Goal: find a crystal among 12 crystals that contain phosphorus with a density of 3.7 g/cm³ ± 0.2 g/cm³. Each candidate gets its own PBE run in GPAW. Each candidate's mean atomic mass is already available. The list:

| candidate | structure | mean atomic mass (u) |
|---|---|---|
| In2AsP | P2_13 | 84 |
| Al3As2P | C222 | 44 |
| K5Sr2P3 | Fmmm | 46 |
| In8Sb3P5 | Pm | 90 |
| Al3Sb2P | I-4m2 | 59 |
| Na2Re2AsP | P4mm | 87 |
| Li3P | P6_3/mmc | 13 |
| NaPF4 | R-3m | 22 |
| Ta5P6 | P6_3/mcm | 99 |
| InBPN | P3m1 | 43 |
| In5SbAs2P2 | Imm2 | 91 |
| Ba4BiP | Cmcm | 132 |

Earlier results for crystals that contain phosphorus show that those with a higher mean atomic mass mostly have a higher density as well. That guides which candidate to try.

1. First candidate: In8Sb3P5. Its density comes out at 5.0 g/cm³.
2. The result is above the target, so the next candidate should have a lower mean atomic mass. Al3Sb2P has 59 u and comes out at 3.7 g/cm³.

This result fits, so this crystal is the answer and the search ends.